Which of 10 crystals of space group R3m has a band gap of 0.48 eV, within 0.03 eV? The band gap is calculated for one candidate at a time with PBEsol in CP2K. Previous calculations have determined the formation energy of each candidate. These values are collected in the table below.

| candidate | formation energy (eV/atom) |
|---|---|
| HgCdTe2 | -0.24 |
| MnInBr3 | -0.86 |
| Y2ScGaN4 | -1.47 |
| Al2CS | -0.45 |
| ZnCdTe2 | -0.35 |
| MnCoN2 | -0.34 |
| Ge5Sn4Pb | 0.12 |
| CsRb3Au7Sn2 | -0.25 |
| NbGe2B | 0.13 |
| Si5Ge3 | 0.02 |

For crystals of space group R3m, earlier results indicate that the band gap is mostly smaller where the formation energy is higher. The search uses this to decide which candidate to try. The first calculation is for MnCoN2. Its band gap comes out as 0.00 eV. Because the value is too low, the search turns to Y2ScGaN4, which has a lower formation energy (-1.47 eV/atom). The calculation gives 0.48 eV. The search is complete after two runs, because this crystal matches the target within the tolerance.